Goal: a volume per atom of 9.27 Å³ for Al2GaBN4 (Pm), within 0.02 Å³, by choice of pressure. The runs are done with r2SCAN in the unnamed code. The choice of settings is limited to 0, 3, 6 and 12 GPa.

We start at 6 GPa and obtain 9.22 Å³. The value so far is too low. Since pressure lowers the volume per atom, the next run uses 3 GPa. It gives 9.33 Å³. Between the neighbouring settings 3 GPa and 6 GPa the result passes the target of 9.27 Å³, yet neither falls within the tolerance. The closer one is 6 GPa, at 9.22 Å³. By linear interpolation the target would be reached at about 4.6 GPa.